The target was a maximum zone-centre phonon frequency without LO shift of 246 cm⁻¹, within 20 cm⁻¹. The candidates were 13 crystals of space group R3m. I calculated one at a time, with MACE-MPA-0 in MACE. From earlier calculations, the candidates have the following bulk moduli.

```
candidate   bulk modulus (GPa)
Ti2CoCuSb2              120.98
MgRh4O8                 113.54
MgHgS2                   52.90
NbSi6C7                 203.67
ZrVC2                   180.64
Mg2Cu3O5                119.03
Mn4Te2SeS                36.56
CuGeBiSe                 46.78
In4As3P                  56.49
SrCaRh3O8               106.99
Mg2Hg2SeS3               50.00
NaAgO                    52.08
TiSiC2                  158.36
```

The choice follows a trend seen for crystals of space group R3m: where the bulk modulus is higher, the maximum zone-centre phonon frequency without LO shift is mostly higher too.

I started with Mg2Hg2SeS3, which gave 348 cm⁻¹.

The value was too high, so the next candidate needed a lower bulk modulus. Mn4Te2SeS has 36.56 GPa. Its result was 251 cm⁻¹.

This one fits, so I stopped here.